## Exercise: screening films with (11-20) faces by electron affinity

Which of 12 films with (11-20) faces has an electron affinity of 3.96 eV, within 0.10 eV? The electron affinity is calculated with r2SCAN in VASP, one candidate at a time. A relaxation with PBE preceded these calculations and provided the crystal structures. Earlier calculations give the band gap of each candidate, listed in the table below.

```
candidate        crystal structure    film  band gap (eV)
ScTlS2(11-20)             P6_3/mmc   7.6 Å          2.127
Sr2H3I(11-20)                P-3m1   8.5 Å          3.063
Ga2AsN(11-20)                 P3m1   7.3 Å          0.759
LiAlO2(11-20)                 R-3m   7.1 Å          3.905
CrAuS2(11-20)                 R-3m   7.1 Å          0.667
La2Se2S(11-20)               P-6m2   7.0 Å          1.092
Sn3Te2Se(11-20)              P-3m1   4.5 Å          1.193
LuF3(11-20)                  P-3m1   7.7 Å          7.492
Y2Te2O(11-20)                P-6m2   8.0 Å          1.198
SnPbSeS(11-20)                 R3m   6.4 Å          0.547
Cs2O(11-20)                   R-3m  10.7 Å          0.807
AlInP2(11-20)                  R3m   4.0 Å          2.380
```

Since earlier results for films with (11-20) faces show the electron affinity mostly falling as the band gap rises, we choose candidates with this in mind.

The first candidate is Cs2O(11-20), and its electron affinity comes out as 1.21 eV. The value falls short, which points to a crystal with a smaller band gap. For SnPbSeS(11-20) (band gap 0.547 eV) the calculation yields 3.91 eV. Since this crystal meets the target, the search is finished after two runs.